The question for this entry: at which biaxial strain in the (0001) plane does the birefringence of Ba2CuO2F (R-3m) reach -0.118, within 0.001? We answer it with r2SCAN+D3(BJ)-ATM calculations in the unnamed plane-wave code. The setup allows runs at -1, 0, +1 and +2 % and at nothing in between.

At 0 % the result is -0.134. Below target. To learn which way the value moves, we run at +2 % as well and obtain -0.119. That meets the target of -0.118 within the tolerance, so no further runs are needed.